### Screening crystals of space group Fm-3m for a chosen elastic constant C11

Which of 15 crystals of space group Fm-3m has an elastic constant C11 of 269.8 GPa, within 10.0 GPa? To answer this, the elastic constant C11 was calculated one candidate at a time using SevenNet-l3i5 in SevenNet. For each of the candidates, the volume per atom had already been calculated previously, and the values are listed below.

```
candidate	volume per atom (Å³)
LaYAl2O6	10.70
Ag3Sn	19.68
Ba2TiTaO6	13.74
RbKMg2F6	13.71
TiIr7	14.42
HfZnF6	16.67
AuPt7	15.96
LiRePb2O6	12.94
Cs2WCl6	32.90
Sr2NbAlO6	12.24
ZnRePb2O6	13.14
CaLaRu2O6	12.44
NbAlPb2O6	12.52
TiPd7	15.36
Ca2TiMnO6	11.28
```

The choice of candidates was guided by earlier results for crystals of space group Fm-3m, which show that those with a larger volume per atom mostly have a lower elastic constant C11.

The first candidate is Ca2TiMnO6, whose elastic constant C11 comes out as 294.9 GPa. The value is above the target, so the search moves to a candidate with a larger volume per atom. This is CaLaRu2O6, whose volume per atom is 12.44 Å³, and it gives 253.9 GPa. This is too low, so the next candidate should have a smaller volume per atom: Sr2NbAlO6, with a volume per atom of 12.24 Å³, which gives 267.9 GPa. This is close enough to the target of 269.8 GPa, so this crystal is the one that was sought, found after three runs.